Finding the biaxial strain in the (001) plane that gives Na4SeS (P4/mmm) the wanted band gap

We look for the biaxial strain in the (001) plane that brings the band gap of Na4SeS (P4/mmm) to 2.195 eV, with a tolerance of 0.004 eV. The calculations use PBEsol as implemented in VASP 6.6.1. Runs can be carried out at -2, -1, 0, +1 and +2 % but not in between or beyond these settings.

The first run, at +2 %, gives 2.085 eV. With the first run already at an end of the range and its value too low, there was just one direction left to go. Moving that way to +1 % gave 2.140 eV. A straight line through the last two runs reaches the target at about 0.0 %. The nearest available setting is 0 %, which gives 2.164 eV. From a linear estimate based on the last two runs, the target lies at about -1.3 %. Running at -1 %, the nearest available setting, yields 2.183 eV. A linear estimate from the last two results puts the target near -1.6 %. We therefore run at -2 %, the closest available setting, and obtain 2.193 eV. The result falls within the tolerance, which completes the search in five runs.

The runs discussed so far are gathered below, listed in the sequence in which they were done.

| strain (%) | band gap (eV) |
|---|---|
| 2 | 2.085 |
| 1 | 2.140 |
| 0 | 2.164 |
| -1 | 2.183 |
| -2 | 2.193 |